Calculations with rigid-ion Morse, carried out in LAMMPS, are used to find the pressure at which AlCuO2 (P6_3/mmc) has a density of 5.362 g/cm³, to within 0.030 g/cm³. At settings other than 0, 5, 10 and 15 GPa, no runs could be done.

The search begins at 0 GPa, where the result is 5.169 g/cm³. It is known that pressure raises the density. With the current value too low, the search therefore moves to 5 GPa, where the result is 5.312 g/cm³.

The change was in the right direction but insufficient, so the setting is moved further to 10 GPa. This gives 5.443 g/cm³. Between the adjacent settings 5 GPa and 10 GPa the result passes the target of 5.362 g/cm³ without either value lying within the tolerance. The nearest result is that of 5 GPa, 5.312 g/cm³. Interpolating linearly, the target would be reached at about 6.9 GPa.

For reference, the complete sequence of runs is given below.

| pressure (GPa) | density (g/cm³) |
|---|---|
| 0 | 5.169 |
| 5 | 5.312 |
| 10 | 5.443 |